Goal: find the biaxial strain in its plane at which the band gap of In2SeS (single layer) reaches 2.86 eV, within 0.03 eV. Calculations with HSE06 in VASP are used to answer this. Before these calculations, all crystal structures had been relaxed with PBEsol. Only -1.2, 0, +1.2 and +2.4 % are available as settings for the runs.

Starting point 0 % yields 2.72 eV. Below target so far. To find out which way to go, the next run is at -1.2 % and gives 2.88 eV. This meets the tolerance. Search finished.